Finding the biaxial strain in the (0001) plane that gives LiScS2 (R-3m) a set mean nearest-neighbour distance

At which biaxial strain in the (0001) plane does the mean nearest-neighbour distance of LiScS2 (R-3m) come to 2.5983 Å, within 0.0020 Å? We find out with r2SCAN in the unnamed code. The runs exist for -3, -2, -1 and 0 %, and for no other settings.

We start at -2 %. The result is 2.5765 Å. Here stretching a crystal usually moves its atoms apart. Our result is too low, so 0 % is the sensible next step. It yields 2.5992 Å. We are within the tolerance now, and the search stops after two runs. Interpolation between the runs puts exactly 2.5983 Å at about -0.08 %.